Below, 12 crystals that contain silicon are examined one at a time until one has an elastic constant C44 within 3.0 GPa of 135.0 GPa. Each elastic constant C44 is calculated with PET-OMat-S in UPET 0.3.1.

The table below lists the volume per atom of each candidate, taken from earlier calculations.

```
candidate   structure  volume per atom (Å³)
Si5SnPbC5          P3                 13.60
Si3Pb3N8           R3                 13.25
PtW2Si5        P4/mmm                 14.31
Ta3SiC4         P-43m                 13.31
SiGePb2           R3m                 32.29
Y4MnFe3Si4      P-4m2                 17.88
Co6MoSi6       P6/mmm                 11.68
HfTiSi         P4/nmm                 17.27
Si14GeC         P-4m2                 19.02
SiSn             R-3m                 27.60
SiO2              R32                 16.40
NiIr2Si6        P-3m1                 14.90
```

We rely on a trend seen in earlier results for crystals that contain silicon. Those with a larger volume per atom mostly have a lower elastic constant C44. For the first candidate, HfTiSi, the elastic constant C44 comes out as 73.9 GPa. Too low. Moving to a smaller volume per atom, the search takes Co6MoSi6, at 11.68 Å³, which returns 133.1 GPa. That is within tolerance: Co6MoSi6 gives 133.1 GPa. The search is finished after two runs.